Calculations with PBEsol in VASP are used to find the strain along [111] under uniaxial stress at which Sc3TiN4 (Pm-3m) attains a density of 4.576 g/cm³, to within 0.004 g/cm³. Calculations are available only at the settings 0, +1, +2 and +3 %.

A first calculation at 0 % yields 4.662 g/cm³. The value obtained so far is too high. Since stretching a crystal usually lowers its density, the next run uses +2 %, which gives 4.604 g/cm³. Following a straight line through the two latest results leads to about +3.0 %. The nearest setting, +3 %, produces 4.575 g/cm³. With the result inside the tolerance, the search is complete after three runs.